For Ga3InSe4 (P3m1), the share of In replaced by Al is sought at which the band gap comes to 0.68 eV, within 0.02 eV. Each run is a calculation with PBE+D3(BJ) in GPAW. The set of settings at which calculations were possible is limited to 0, 33.3, 66.7 and 100 %.

The starting point is 100 %, for which the calculation returns 1.16 eV. A value that is too high at an extreme setting leaves only one direction open. Accordingly, 33.3 % was examined next, and it gave 0.84 eV. Since the last step fell short, the next run proceeds further in the same direction, to 0 %. It gives 0.68 eV. This lies within the tolerance around the target of 0.68 eV, and the search ends after three runs.

All of the calculations mentioned in the preceding paragraphs are summarised below in chronological order.

```
share replaced (%)  band gap (eV)
100                          1.16
33.3                         0.84
0                            0.68
```